Target: a mean nearest-neighbour distance of 2.8873 Å (tolerance 0.0010 Å) for HgTe (zinc blende), adjusted through the biaxial strain in the (001) plane. Method: MACE-MPA-0, MACE. Calculations are available only at -4.5, -3, -1.5 and 0 %.

The first run, at -3 %, gives 2.8673 Å. It is known that stretching a crystal usually moves its atoms apart. As the value so far is too low, the next run used 0 % and yielded 2.8876 Å. The result agrees with the target of 2.8873 Å within the tolerance, so no further runs were made. Interpolation between the runs places exactly 2.8873 Å at about -0.04 %.